Among 8 crystals of four elements, we seek one whose band gap is 0.563 eV within 0.040 eV, calculating candidates one by one with PBEsol in VASP.

The table below lists the formation energy of each candidate, taken from calculations carried out previously.

| candidate | formation energy (eV/atom) |
|---|---|
| Sr2VGaO6 (Fm-3m) | -2.6604 |
| MnFeBi2O6 (R-3) | -1.3960 |
| RbHfCu3Se4 (P-43m) | -0.5485 |
| ZnAg2SiO4 (Pc) | -1.4519 |
| Mg5HgTeSe5 (P3m1) | -0.9677 |
| Zr2Nb2C3N (R-3m) | -0.9349 |
| Fe2Ni2PdPt3 (Pmmm) | -0.1573 |
| Al3InBi3As (Cm) | 0.0134 |

In earlier results for crystals of four elements, the formation energies and band gaps have mostly moved in opposite directions, a higher formation energy usually meaning a smaller band gap. The selection follows this pattern.

We begin with Al3InBi3As, which gives 0.000 eV. To raise the result, a candidate with a lower formation energy is needed, and Zr2Nb2C3N (-0.9349 eV/atom) is calculated next, giving 0.000 eV. The value lies below the target, and ZnAg2SiO4, whose formation energy of -1.4519 eV/atom is lower, is tried next. The result is 0.551 eV. This crystal therefore meets the requirement, and the search is complete.